Which of these 11 crystals that contain zirconium has a Young's modulus of 232.0 GPa, within 10.0 GPa? We calculate the Young's modulus with optB88-vdW in SIESTA 5.4.2, one candidate at a time.

The following table gives the volume per atom for each candidate, as obtained in earlier calculations.

```
candidate          volume per atom (Å³)
ZrO2 (P4_2/nmc)                  11.502
ZrHf2Se6 (P-31m)                 25.739
ZrSeS (P3m1)                     24.441
ZrSnS4 (Imma)                    24.094
Ba2ZrPbO6 (Fm-3m)                15.747
ZrN (rock salt)                  12.221
ZrTiN2 (P4/mmm)                  11.071
ZrO2 (P4_2/mnm)                  13.055
ZrHfCl8 (P2)                     26.822
ZrHfN2 (P4/mmm)                  11.996
ZrS2 (P6_3mc)                    22.885
```

Among crystals that contain zirconium, a larger volume per atom has mostly gone with a lower Young's modulus in earlier results. This tells us where to look first.

We start with ZrHf2Se6. Its Young's modulus is 61.3 GPa. The result is below the target, so the next candidate should have a smaller volume per atom. We take Ba2ZrPbO6, whose volume per atom is 15.747 Å³, and get 198.6 GPa. A straight line through the last two results puts the target at a volume per atom of about 13.316 Å³. Of the candidates left, ZrO2 (P4_2/mnm) comes nearest, with 13.055 Å³, and it gives 235.9 GPa. That is within the tolerance, so this crystal is the one we wanted.